**Crystals of space group P-43m and their effective hole masses: finding a match**

We have 13 crystals of space group P-43m and want one whose effective hole mass is 0.99 mₑ, plus or minus 0.03 mₑ. One candidate at a time, we calculate it with LDA in GPAW.

So before starting, here is the minimum direct gap of each candidate, as found in earlier calculations.

| candidate | minimum direct gap (eV) |
|---|---|
| Al3GaSb4 | 0.696 |
| Al4AsP3 | 1.134 |
| Mg3HgSe4 | 1.380 |
| TaAu3S4 | 0.959 |
| Au4BrN | 1.022 |
| Na2Cd3Te4 | 0.899 |
| NbAg3S4 | 1.979 |
| Al4As3P | 1.210 |
| AlGa3Sb4 | 0.395 |
| Na2Mg3Te4 | 2.111 |
| ZrHf3O8 | 4.341 |
| GaAl3N4 | 3.403 |
| Mg3PbSe4 | 1.695 |

For crystals of space group P-43m, the minimum direct gap and the effective hole mass have mostly risen together in earlier results: a larger minimum direct gap, a larger effective hole mass. That tells us where to look next.

The first candidate is ZrHf3O8, which gives 1.29 mₑ.

The result is above the target, so we pick a crystal with a smaller minimum direct gap, namely Na2Mg3Te4 at 2.111 eV, and get 0.48 mₑ.

A linear estimate from the last two results points to a minimum direct gap of roughly 3.515 eV. So we take GaAl3N4, whose minimum direct gap is 3.403 eV, and get 0.99 mₑ.

This result falls within the tolerance, which makes this crystal the one being looked for.